## Target maximum zone-centre phonon frequency without LO shift for LiBr (rock salt): search over pressure

Calculations with PBEsol in VASP are used to determine the pressure at which the maximum zone-centre phonon frequency without LO shift of LiBr (rock salt) equals 352 cm⁻¹, within 9 cm⁻¹. Runs can be performed at 0, 5, 10 and 15 GPa, and at no other setting.

A first calculation at 0 GPa gives 181 cm⁻¹. The first run used the extreme setting at one end of the available range, and its value was already too low. Only settings on one side of it could therefore raise the value, and the next run used 10 GPa, which gave 311 cm⁻¹. A linear estimate based on the last two runs points to about 13.2 GPa, and the nearest available setting, 15 GPa, yields 354 cm⁻¹. The deviation from the target is within the tolerance. The search therefore ends.